The aim is a maximum zone-centre phonon frequency without LO shift of 79.1 cm⁻¹, within 7.0 cm⁻¹, among 11 crystals that contain lead. Each candidate gets its own PBEsol calculation in GPAW. Previous calculations give these mean nearest-neighbour distances for the candidates.

```
candidate	structure	mean nearest-neighbour distance (Å)
TlPbI3	cubic perovskite	3.34
SnPbSeS	R3m	2.92
Pb3SeS2	I4/mmm	2.94
PbAs	WC type	3.24
HfTiPb2O6	R3m	2.06
CaPbSe2	R-3m	2.98
SrPbPBr	Pmm2	2.81
MgPb3	Cu3Au type	3.40
ZnPb	WC type	2.98
HfPb	CsCl type	3.09
CdPbAs2	I-42d	2.65
```

Previous data on crystals that contain lead link a larger mean nearest-neighbour distance to a lower maximum zone-centre phonon frequency without LO shift in most cases, and that steers which candidate comes next.

The search starts with CdPbAs2, whose maximum zone-centre phonon frequency without LO shift comes out at 200.7 cm⁻¹. Too high. Next is SnPbSeS, which has a larger mean nearest-neighbour distance (2.92 Å), giving 185.3 cm⁻¹. With the value too high, HfPb comes next for its larger mean nearest-neighbour distance of 3.09 Å, and it gives 119.3 cm⁻¹. The two most recent results, joined by a straight line, point to a mean nearest-neighbour distance of roughly 3.19 Å. PbAs, with 3.24 Å, is the nearest remaining candidate, and its calculation gave 76.3 cm⁻¹. That matches the target within tolerance, and the search ends with this crystal.